Exercise: at which biaxial strain in the (0001) plane does the density of Hf2Si3GeC4 (R3m) reach 6.54 g/cm³, within 0.02 g/cm³? Calculations with rev-vdW-DF2 in VASP answer this. We may compute the crystal at -1.5, 0, +1.5 and +3 % and at no other setting.

Run 1, at 0 %, gives 6.83 g/cm³. With the value too high and given that stretching a crystal usually lowers its density, the search moves to +1.5 %. Result: 6.67 g/cm³.

A linear estimate gives about +2.7 %. The nearest setting that can be run is +3 %. It gives 6.53 g/cm³. This matches 6.54 g/cm³ within the tolerance, which ends the search.